For ScBiTe2Se (single layer), I want the strain along a shortest lattice vector under uniaxial stress that puts the film height at 6.91 Å, within 0.01 Å. The runs use PBEsol in GPAW. The available settings are 0, +1.2, +2.4 and +4.8 %, and I have no runs between them.

My first run is at 0 % and yields 7.05 Å. At the extreme setting used first, the computed value is too high. The remaining settings lie on a single side, and +1.2 % is taken next. It gives 7.01 Å. A linear estimate from the last two runs puts the target near +4.2 %, so I run at +4.8 %, the closest available setting. It gives 6.91 Å. This result is within the tolerance, which ends the search after three runs.